# Data for SiC (P3m1): volume per atom against strain along [0001] under uniaxial stress

At which strain along [0001] under uniaxial stress does the volume per atom of SiC (P3m1) reach 10.624 Å³, within 0.020 Å³? This is determined by calculations with PBEsol in VASP 6.6.1. No settings other than 0, +1.5, +3 and +4.5 % were considered in the calculations.

The first run, at +4.5 %, gives 10.745 Å³. The next run used +3 %, which gave 10.610 Å³. This setting was chosen on the side indicated by physics, since stretching a crystal usually gives it more volume and the preceding value was too high. The target 10.624 Å³ is thereby reached within the tolerance, and no further runs were made. Interpolation between the runs places the exact value of 10.624 Å³ at about +3.16 %.